**Search among crystals that contain aluminium for a given volume per atom**

Among 11 crystals that contain aluminium, we search for one with a volume per atom of 12.51 Å³, within 0.90 Å³. Candidates are calculated one at a time with PBE in VASP 6.6.1. The table lists the known mean atomic mass of every candidate.

<table>
<tr><th>candidate</th><th>structure</th><th>mean atomic mass (u)</th></tr>
<tr><td>Al12W</td><td>Im-3</td><td>39.0</td></tr>
<tr><td>Ti7Al4Ru3</td><td>P4mm</td><td>53.3</td></tr>
<tr><td>Al3GaSb3As</td><td>R3m</td><td>73.9</td></tr>
<tr><td>AlGa2In3Sb6</td><td>P31m</td><td>103.5</td></tr>
<tr><td>V6AlSiC4</td><td>P-6m2</td><td>34.1</td></tr>
<tr><td>Al10Ni3Rh2</td><td>P4/mmm</td><td>43.4</td></tr>
<tr><td>Al2CdTe4</td><td>I-4</td><td>96.7</td></tr>
<tr><td>AlNiAgPt</td><td>P4mm</td><td>97.2</td></tr>
<tr><td>Tb2TmAl8Co3</td><td>Immm</td><td>62.8</td></tr>
<tr><td>ScAlGa4In2O12</td><td>P1</td><td>38.6</td></tr>
<tr><td>Li4AlGa3O8</td><td>C2</td><td>24.5</td></tr>
</table>

Among crystals that contain aluminium, a higher mean atomic mass has mostly gone with a larger volume per atom in earlier results. The search uses this as a guide.

The first candidate is Al2CdTe4, with a volume per atom of 33.74 Å³. Too high, so we move to a lower mean atomic mass: Li4AlGa3O8, with 24.5 u, gives 11.38 Å³. Linear estimation from the last two results suggests a mean atomic mass near 28.1 u. Among the remaining crystals, V6AlSiC4 with 34.1 u is closest and gives 10.79 Å³. The result for V6AlSiC4 runs against the rule of thumb and away from the target, showing that more than the mean atomic mass counts. The search goes on. To raise the result, Al12W is chosen for its higher mean atomic mass of 39.0 u. It gives 16.80 Å³. The last two results, joined by a straight line, point to a mean atomic mass of about 35.5 u. The nearest candidate left is ScAlGa4In2O12 (38.6 u), which gives 11.89 Å³. The result meets the target of 12.51 Å³ within tolerance, and the search ends with this crystal after five runs.